### Finding the biaxial strain in the (0001) plane for a set in-plane stress in LiCd5O3F5 (R3m)

This entry finds the biaxial strain in the (0001) plane at which the in-plane stress of LiCd5O3F5 (R3m) reaches −0.5 GPa, within 0.1 GPa. Calculations with PBEsol in VASP 6.6.1 supply each value. Only the settings -1, -0.5, +0.5 and +1 % are available for this search.

A first run at −1 % returns −1.1 GPa.

The value so far is too low. Since more stretching needs more tensile stress, the search moves to −0.5 %, which gives −0.5 GPa.

The value falls within the tolerance of the target, which ends the search.